### Using biaxial strain in the (010) plane to adjust the minimum direct gap of SnSiO4 (Cmmm)

Our task is to find the biaxial strain in the (010) plane that brings the minimum direct gap of SnSiO4 (Cmmm) to 2.893 eV, within 0.020 eV. Each trial is a calculation with r2SCAN+rVV10, run in VASP 6.6.1. The choice is restricted. Runs are possible at 0, +0.5, +1 and +1.5 %, and not at values in between.

The first run, at +1.5 %, gives 2.636 eV. The opening run, at one extreme of the settings, fell short of the target. Because of this, only settings on one side are left. We try +1 % next and obtain 2.764 eV. The last two runs define a straight line. It meets the target at about +0.50 %, so we take the nearest setting, +0.5 %. The result is 2.893 eV. That value is near enough to the target, so we stop after three runs.